For Ge (diamond), the aim was to find the share of Ge replaced by Sn at which the lattice parameter a reaches 5.7081 Å, to within 0.0400 Å. The calculations were made with PET-MAD-S 1.6 in UPET 0.3.1. Only the settings 0, 25, 62.5, 75 and 100 % can be run, and no values in between.

The starting point was 75 %, where the result was 6.3686 Å. This value is too high. As one run does not show which way to go, I tried 25 % next, which gave 5.9244 Å. The last two runs, joined by a straight line, suggest about 1 %. At 0 %, the nearest setting available, the result was 5.6881 Å. With this result the target is met within the tolerance, after three runs.